Question: which biaxial strain in the (001) plane gives SiGe3O8 (Immm) a density of 5.742 g/cm³, to within 0.010 g/cm³? Runs with Quantum ESPRESSO at the PBE level settle it. No setting other than -3, -2, -1 and 0 % can be run.

At 0 %, the starting value is 5.553 g/cm³. The value so far is too low. Since stretching a crystal usually lowers its density, the next setting is -1 %, which gives 5.649 g/cm³. A linear estimate from the last two runs puts the target at about -2.0 %, so we run the closest setting, -2 %, and get 5.748 g/cm³. This lies close enough to the target of 5.742 g/cm³, and the search is complete after three runs.

The table lists every run above in order.

```
strain (%)  density (g/cm³)
0                     5.553
-1                    5.649
-2                    5.748
```